Using PBE in VASP 6.6.1, we determine at which biaxial strain in the (0001) plane the maximum zone-centre phonon frequency without LO shift of C (P6_3/mmc) comes to 1259.6 cm⁻¹, within 2.0 cm⁻¹. The data set covers the settings -2, -1, 0, +1 and +2 % and no others.

We begin at 0 %, where the calculation gives 1297.1 cm⁻¹. Too high so far. A second point is needed to see the direction, and the run at -1 % gives 1331.7 cm⁻¹. The last two results, joined by a straight line, reach the target at about +1.1 %. Taking the nearest available setting, +1 %, gives 1262.8 cm⁻¹. The direction was right but the step too short. A run further on, at +2 %, gives 1254.0 cm⁻¹. Between +1 % and +2 %, two adjacent settings, the computed value passes 1259.6 cm⁻¹, but neither result is within the tolerance. +1 % is the closer one, with 1262.8 cm⁻¹. Interpolating linearly, the target would be reached at about +1.4 %.